## Search over biaxial strain in the (0001) plane for a target band gap of Ga4CdSb4Se (R3m)

At which biaxial strain in the (0001) plane does the band gap of Ga4CdSb4Se (R3m) reach 0.404 eV, within 0.005 eV? Calculations with r2SCAN in VASP answer this. Runs are possible only at -1.6, -0.8, 0, +0.8 and +1.6 %.

At 0 %, the first calculation gives 0.374 eV.

This is below the target. To learn which way to go, a second run is made at -0.8 %. It gives 0.405 eV.

This is within the tolerance of the target. The search ends with two runs in total.